### Selection of a crystal by volume per atom from crystals of space group P2_12_12_1 that contain oxygen

The task was to identify which of 10 crystals of space group P2_12_12_1 that contain oxygen has a volume per atom of 10.16 Å³ within 0.50 Å³. The volume per atom was computed successively for individual candidates with r2SCAN in the unnamed code.

The candidates and their previously known mean atomic mass are as follows.

| candidate | mean atomic mass (u) |
|---|---|
| TeO2 | 53 |
| KSi2BO6 | 20 |
| Rb2SnO2 | 64 |
| SeO2 | 37 |
| Rb2PbO2 | 82 |
| Li2PbO2 | 51 |
| Na2PbO2 | 57 |
| HfTiO4 | 48 |
| TiSnO4 | 38 |
| TiVO4 | 27 |

For crystals of space group P2_12_12_1 that contain oxygen, earlier results indicate that the volume per atom is mostly larger where the mean atomic mass is higher. The search made use of this relation.

The calculation for Rb2PbO2, taken first, gives 24.96 Å³. The value lies above the target. The next candidate, TiVO4, has a lower mean atomic mass of 27 u and gives 10.47 Å³. The result lies within the tolerance, and this crystal is therefore the one sought.